Selecting from crystals of space group R3m by minimum direct gap

In this example we search 13 crystals of space group R3m for a minimum direct gap of 2.154 eV, allowing 0.100 eV, and we calculate the minimum direct gap of one candidate at a time with LDA in Quantum ESPRESSO. The crystal structures used here had been relaxed beforehand with PBEsol. We already know the mean atomic mass of all the candidates, and it is given in the following table.

```json
[
  {"candidate": "Al2AsP", "mean atomic mass (u)": 40.0},
  {"candidate": "Al4SbAs2P", "mean atomic mass (u)": 51.3},
  {"candidate": "GaAlAs2", "mean atomic mass (u)": 61.6},
  {"candidate": "CaAlInO4", "mean atomic mass (u)": 35.1},
  {"candidate": "Cs2TeBr3Cl3", "mean atomic mass (u)": 82.2},
  {"candidate": "Al2O3", "mean atomic mass (u)": 20.4},
  {"candidate": "Zn4CdS5", "mean atomic mass (u)": 53.4},
  {"candidate": "Zn4HgTe5", "mean atomic mass (u)": 110.0},
  {"candidate": "ZrSi2N4", "mean atomic mass (u)": 29.1},
  {"candidate": "Rb2TeBr3Cl3", "mean atomic mass (u)": 71.6},
  {"candidate": "Zn3HgPbS5", "mean atomic mass (u)": 76.4},
  {"candidate": "Mg2Zn3O5", "mean atomic mass (u)": 32.5},
  {"candidate": "NaCNO", "mean atomic mass (u)": 16.3}
]
```

Earlier results for crystals of space group R3m show that those with a higher mean atomic mass mostly have a smaller minimum direct gap, and this guides our choice among the candidates.

1. The search opens with GaAlAs2, whose calculated minimum direct gap is 0.780 eV.
2. To raise the result, a candidate with a lower mean atomic mass is selected: Mg2Zn3O5 (32.5 u), giving 1.333 eV.
3. Since the value is too low, the search turns to a lower mean atomic mass, choosing Al2O3 (20.4 u). It gives 4.107 eV.
4. By a linear estimate from the last two results, the target should lie at a mean atomic mass of about 28.9 u. The candidate left that comes nearest is ZrSi2N4, with 29.1 u, and its result is 2.185 eV.

The result lies close enough to the target of 2.154 eV, and this crystal is therefore the one sought.